Among 16 crystals that contain sulfur, the aim was to find one with a density of 6.35 g/cm³ within 0.20 g/cm³. The density was calculated for one candidate at a time with PBE in VASP. The table below lists the mean atomic mass, known in advance for each candidate.

| candidate | mean atomic mass (u) |
|---|---|
| TaVS5 (C2/m) | 56 |
| K2LaLuS4 (C2/m) | 65 |
| Rb2Pd3S4 (Fddd) | 69 |
| Li2GePbS4 (C2/m) | 53 |
| HfPbS3 (Pnma) | 96 |
| HfS2 (I-42d) | 81 |
| Li6S2ICl (P4/mmm) | 27 |
| BaTiH2S2 (Pmm2) | 42 |
| BaCa3S (Pm-3m) | 58 |
| LiGaSeS (Cm) | 47 |
| MgZn3TeS3 (Amm2) | 56 |
| MgIn2S4 (spinel) | 55 |
| CaSc2S4 (spinel) | 37 |
| BaNa2S2 (P-3m1) | 49 |
| In2S3 (Imm2) | 65 |
| BeHgS2 (P4/mmm) | 68 |

For crystals that contain sulfur, previous results indicated that a higher mean atomic mass was mostly accompanied by a higher density. This trend was used to choose the next candidate.

The first candidate was LiGaSeS, for which the density came out as 3.50 g/cm³. Since the value fell short of the target, the next candidate had a higher mean atomic mass. This was HfS2 (81 u), which gave 4.10 g/cm³. As the last result was too low, the search moved to a higher mean atomic mass and took HfPbS3 (96 u), giving 6.44 g/cm³. This value agreed with the target of 6.35 g/cm³ within the tolerance, and the crystal was taken as the one sought.